To find the biaxial strain in the (001) plane at which RuSb2 (Pnnm) attains a strain normal to the plane of -0.58 %, within 0.10 %, we performed a series of PBEsol calculations with VASP. Since runs are possible only at -2, -1, +1 and +2 %, the answer is restricted to these values.

An initial calculation at -2 % yields 1.24 %. It is known that a crystal that is stretched in a plane usually gets thinner across it. As the current result was too high, this pointed to -1 % as the next setting, and the run there gave 0.58 %. A straight line through the last two results reaches the target at about +0.8 %. The nearest available setting is +1 %, which gives -0.51 %. The result is thus within the tolerance, and the search concluded after three runs in total.